Among 9 crystals that contain germanium, one with a band gap of 2.13 eV within 0.09 eV is sought. Candidates are calculated one after another using MS2 in VASP. The geometries used here come from an earlier relaxation with PBE.

Already known for all candidates is the mean atomic mass, shown in the table below.

```
candidate,structure,mean atomic mass (u)
YAlGe,I4_1md,62.84
CdGeSbN,P3m1,80.20
SiGe11,Cm,68.92
SiGeO4,P2_1/c,27.45
Si2Ge,C2/m,42.93
Ru2SiGe,P2_1/m,75.71
Co2Ni2SiGe,P3m1,55.99
SiGe3O8,P2/m,31.16
GeSn3O8,C2/m,46.40
```

For crystals that contain germanium, previous results show a smaller band gap in most cases where the mean atomic mass is higher. This relation directs the search.

1. Calculated first, YAlGe has a band gap of 0.00 eV.
2. The value lies below the target. The search therefore moves to SiGeO4, with a lower mean atomic mass of 27.45 u, and obtains 3.06 eV.
3. By a linear estimate, the target corresponds to a mean atomic mass of about 38.21 u. Si2Ge, whose mean atomic mass of 42.93 u is nearest among the remaining candidates, yields 0.98 eV.
4. The last two results, taken on a straight line, point to a mean atomic mass of about 34.37 u. The closest remaining crystal, SiGe3O8 with 31.16 u, gives 2.19 eV.

This crystal is therefore the one sought, and the search ends.